Target: a density of states near the Fermi level of 0.27 states/eV per atom, within 0.02 states/eV per atom. Candidates: 12 crystals that contain selenium. Each is calculated in turn with r2SCAN+rVV10 in VASP. Below is the mean nearest-neighbour distance for each candidate, as found in earlier calculations.

| candidate | mean nearest-neighbour distance (Å) |
|---|---|
| Mg2Ge2Te3Se3 (Cm) | 2.64 |
| HfTiTe2Se2 (P3m1) | 2.68 |
| Cd2TeSe (P4/mmm) | 2.93 |
| HfSnTe2Se2 (Pm) | 2.73 |
| NiSe2 (P6_3/mmc) | 2.40 |
| PdPtSe2 (R3m) | 2.44 |
| TiSe2 (P6_3mc) | 2.55 |
| CrSe2 (CdI2 type) | 2.49 |
| ZrMoTeSe3 (P3m1) | 2.65 |
| TaMoSeS3 (P3m1) | 2.46 |
| ReSeS (P-3m1) | 2.43 |
| MgSnSe2 (P4/mmm) | 2.88 |

Earlier results for crystals that contain selenium suggest that a larger mean nearest-neighbour distance usually comes with a lower density of states near the Fermi level. The search uses this.

First: ZrMoTeSe3. Result: 0.34 states/eV per atom.

Too high. Next comes HfSnTe2Se2, with a larger mean nearest-neighbour distance of 2.73 Å. Result: 0.18 states/eV per atom.

Linear estimate: a mean nearest-neighbour distance of about 2.69 Å. Nearest remaining candidate: HfTiTe2Se2, at 2.68 Å. Result: 0.27 states/eV per atom.

The result lies within the tolerance, so this is the crystal being sought.